The target is a surface energy of 1.57 J/m² for ScGaN2 (P3m1), with a tolerance of 0.01 J/m². The setting varied is thickness of a film with (11-20) faces, and each point is calculated with PBEsol in Quantum ESPRESSO 7.5. Runs are restricted to 5, 6.7, 8.4 and 10.1 Å, with no intermediate settings possible.

The first run, at 10.1 Å, gives 1.43 J/m².

Too low a value from the first run, made at the outermost setting, leaves one side to search. Running 8.4 Å next yields 1.45 J/m².

The last step went the right way but not far enough. Going further, to 5 Å, gives 1.57 J/m².

This is within the tolerance, so the search ends after three runs.